The question is which strain along [001] under uniaxial stress brings the band gap of Sn5O6 (P2_1/c) to 1.527 eV, within 0.007 eV. Calculations with PBE+D3(BJ) in VASP 6.6.1 answer it. The set of possible settings is limited to -2, -1, 0, +1 and +2 %.

Run one is at 0 %. It gives 1.548 eV. The value is too high, and one run gives no direction. So the next run is at +1 %. It gives 1.525 eV.

This matches the target within the tolerance. The search ends here. For an exact 1.527 eV, interpolation between runs suggests about +0.91 %.